Among 10 crystals of three elements, one with a band gap within 0.050 eV of 0.598 eV is sought. Calculations are performed with HSE06@PBE in GPAW for a single candidate at a time. The geometries were taken from an earlier relaxation with r2SCAN+D3(BJ). The candidates are listed below together with their mean atomic mass, which is known beforehand.

| candidate | structure | mean atomic mass (u) |
|---|---|---|
| CdSnO2 | P4mm | 65.78 |
| Ga3Te2S | C2/m | 82.74 |
| BiSbTe3 | P2_1/m | 142.71 |
| MgSn3O4 | Pmm2 | 55.55 |
| B2PN | Amm2 | 16.65 |
| Al2SeS | R3m | 41.25 |
| MgSn5O6 | Pmm2 | 59.49 |
| GaIn3Te4 | P3m1 | 115.57 |
| In2TeSe | C2/m | 109.05 |
| Al4Se3S | Cm | 47.11 |

Earlier results for crystals of three elements show that those with a higher mean atomic mass mostly have a smaller band gap. This guides the choice of candidates.

The search begins with In2TeSe, which gives 1.090 eV. Since the result is too high, the search moves to a higher mean atomic mass. The candidate BiSbTe3, whose mean atomic mass is 142.71 u, gives 0.607 eV. This result matches the target within the tolerance, so the crystal is the one being looked for. The search required two runs.